**Dependence of the transverse speed of sound of Mg3ZnO4 (P4/mmm) on biaxial strain in the (001) plane**

For Mg3ZnO4 (P4/mmm), the biaxial strain in the (001) plane was sought at which the transverse speed of sound equals 5.051 km/s to within 0.007 km/s, using Quantum ESPRESSO with PBEsol. No settings other than -2.4, -1.6, -0.8 and 0 % are accessible in the calculations.

Starting at 0 % gave 4.959 km/s. A value that was too low was obtained with the first run, which used an extreme setting. Settings on one side only are left to be tried. -0.8 % was run next and yielded 5.010 km/s.

A linear estimate from the last two results places the target near -1.44 %. The closest available setting is -1.6 %, which gave 5.053 km/s. With this result inside the tolerance, the search was concluded after three runs.